This search examines 8 crystals with the rock-salt structure that contain chlorine for a volume per atom of 21.5 Å³, with a tolerance of 0.6 Å³. Each candidate is calculated individually with r2SCAN, using the unnamed code. For all candidates, the mean atomic mass is available in advance, as shown below.

| candidate | mean atomic mass (u) |
|---|---|
| TlCl | 119.9 |
| AgCl | 71.7 |
| LiCl | 21.2 |
| NaCl | 29.2 |
| KCl | 37.3 |
| CsCl | 84.2 |
| SrCl | 61.5 |
| RbCl | 60.5 |

Earlier results for crystals with the rock-salt structure that contain chlorine show that those with a higher mean atomic mass mostly have a larger volume per atom. This guides the choice of candidates.

The search begins with SrCl, which gives 27.6 Å³. Since the result is too high, the search moves to a lower mean atomic mass. The candidate KCl, whose mean atomic mass is 37.3 u, gives 31.1 Å³. The value obtained for KCl runs counter to the rule of thumb and lies further from the target. Other influences besides the mean atomic mass are thus at work, and the search goes on. Since the result is too high, the search moves to a lower mean atomic mass. The candidate LiCl, whose mean atomic mass is 21.2 u, gives 16.7 Å³. A linear estimate from the last two results places the target near a mean atomic mass of 26.6 u. The nearest remaining candidate is NaCl, with 29.2 u, which yields 22.0 Å³. Accordingly, this is the crystal sought, and the search is concluded.